### A target volume per atom among crystals that contain molybdenum

Among 11 crystals that contain molybdenum, we look for one with a volume per atom of 16.76 Å³, to within 0.20 Å³. Calculations use PET-OMat-S in UPET, one candidate per run.

Here are the candidates with their known mean atomic masses:

| candidate | structure | mean atomic mass (u) |
|---|---|---|
| Ni5RhMo2 | Amm2 | 73.5 |
| TaW2Mo | Ama2 | 161.1 |
| TiMo2CN2 | P-3m1 | 46.6 |
| ZrWMo2Si4 | Pmm2 | 72.4 |
| Ni4Mo | I4/m | 66.1 |
| Pd5Pt3Mo4 | C2 | 125.1 |
| ZrMo2CN2 | I4/mmm | 53.9 |
| TiCo8Mo3 | P3m1 | 67.3 |
| TiMn2Mo | Heusler | 63.4 |
| TiNb3Mo2C3 | P3m1 | 61.6 |
| CoMo2 | fluorite | 83.6 |

For crystals that contain molybdenum, earlier results show that the volume per atom is mostly larger where the mean atomic mass is higher. We let this guide the search.

1. We start with ZrWMo2Si4. Its volume per atom comes out as 15.89 Å³.
2. The result is below the target, which points to a crystal with a higher mean atomic mass. For CoMo2, with a mean atomic mass of 83.6 u, the value obtained is 15.69 Å³.
3. Contrary to the rule of thumb, CoMo2 takes us further from the target. The mean atomic mass is clearly not the only factor, and we continue. Because the result is too low, Pd5Pt3Mo4 is calculated next. Its mean atomic mass of 125.1 u is higher, and it yields 15.20 Å³.
4. Pd5Pt3Mo4 does not follow the rule of thumb: its result lies further from the target. Other things besides the mean atomic mass matter, and the search continues. Because the result is too low, TaW2Mo is calculated next. Its mean atomic mass of 161.1 u is higher, and it yields 16.85 Å³.

This crystal meets the target, and the search ends after four runs.